At which share of Cd replaced by Hg does Cd4Te3Se (Cm) reach a longitudinal speed of sound of 2.874 km/s, within 0.020 km/s? PET-OMat-S+D3(BJ) calculations in UPET answer this. The available settings are 25, 50, 75 and 100 %, and no others.

A first run at 25 % yields 3.019 km/s. With the extreme setting the value is too high, which leaves settings on one side only. 50 % comes next and gives 2.876 km/s. This is within the tolerance of the target, so the search ends.